Which volume per atom brings the pressure of Ga (Pm-3m) to −0.3 GPa, within 0.6 GPa, was established by successive revPBE calculations with VASP 6.6.1. Only the settings 18.306, 19.969, 20.046 and 21.634 Å³ can be examined, as the runs are restricted to these values.

A first run at 19.969 Å³ produces 1.8 GPa. Because a smaller volume means a higher pressure, a result that is too high points to the side of the range where 21.634 Å³ lies, and the run at that setting gave −1.5 GPa. As the target lies between the results for 19.969 Å³ and 21.634 Å³, the intermediate setting 20.046 Å³ was calculated, with the result 1.6 GPa. Although the target of −0.3 GPa lies between the values obtained at the neighbouring settings 20.046 Å³ and 21.634 Å³, neither value is within the tolerance, so the search found no setting. The nearest result, −1.5 GPa, belongs to 21.634 Å³, and interpolating along a straight line gives about 21.019 Å³ as the point where the target would be reached.